Searching zinc-doped crystals for a wanted value of change in volume per atom

The target was a change in volume per atom of 1.0 %, with a tolerance of 0.2 %, and the candidates were 12 zinc-doped crystals. Each run used CHGNet 0.3.0+D3(BJ) in the chgnet package and covered a single candidate. From earlier calculations, the distance to the site's neighbours was available for all candidates, as shown here.

| candidate | crystal structure | defect | mean distance to neighbours (Å) |
|---|---|---|---|
| Sr2NiWO6 | I4/m | Zn-doped, cell of 40 atoms | 2.0856 |
| BaAl2O4 | P6_322 | Zn-doped, cell of 42 atoms | 1.9386 |
| WS2 | P6_3/mmc | Zn-doped, cell of 24 atoms | 2.4403 |
| ScAl2InO6 | R3 | Zn-doped, cell of 40 atoms | 2.1504 |
| CsAlO2 | Fd-3m | Zn-doped, cell of 32 atoms | 1.9145 |
| AlGaB4N6 | Pm | Zn-doped, cell of 24 atoms | 1.8937 |
| GaIn2P3 | Imm2 | Zn-doped, cell of 30 atoms | 2.3527 |
| AlIn2Cu3O6 | C2/m | Zn-doped, cell of 36 atoms | 2.1186 |
| Ga3InS4 | P3m1 | Zn-doped, cell of 32 atoms | 2.3512 |
| AgSbO3 | Fd-3m | Zn-doped, cell of 40 atoms | 2.3879 |
| AlInO3 | R32 | Zn-doped, cell of 40 atoms | 2.1948 |
| AlGaO3 | R32 | Zn-doped, cell of 40 atoms | 2.0927 |

Among zinc-doped crystals, earlier results showed that the change in volume per atom was mostly smaller where the distance to the site's neighbours was larger. The search followed this trend.

1. The first candidate was Zn-doped AlInO3, whose change in volume per atom came out as -1.3 %.
2. The last value fell short of the target, so Zn-doped BaAl2O4, with its smaller distance to the site's neighbours of 1.9386 Å, was calculated next, giving 1.1 %.

This crystal met the target within the tolerance, and the search ended after two runs.